Screening crystals of space group P4mm by density

One at a time, 11 crystals of space group P4mm are calculated with PBE+D3(BJ) in GPAW 26.7.0 until one shows a density of 8.4 g/cm³, within 0.2 g/cm³. The following table gives the known mean atomic mass of each candidate.

```
candidate,mean atomic mass (u)
MgSnO2,43.8
AuBiO2,109.5
ScCuI2F2,66.7
CdPbO2,87.9
BaZrI2O2,85.7
ZrPbS2F2,66.8
MgTiO3,24.0
InCuCl2F2,47.9
Ba2GaAuCl8,68.7
TiHgBi2O6,76.2
Cr4Te3Se,83.7
```

For crystals of space group P4mm, earlier results indicate that the density is mostly higher where the mean atomic mass is higher. The search uses this as a guide.

The search starts with MgSnO2, which gives 4.3 g/cm³. With the result below the target, Cr4Te3Se is chosen for its higher mean atomic mass of 83.7 u. It gives 6.9 g/cm³. Linear estimation from the last two results suggests a mean atomic mass of about 106.7 u. Nearest among those left is AuBiO2, with 109.5 u, which gives 11.8 g/cm³. A straight line through the last two results puts the target at a mean atomic mass of about 91.6 u. Of those left, CdPbO2 comes nearest (87.9 u), and it gives 8.3 g/cm³. The crystal thus meets the target within the tolerance, and the search ended.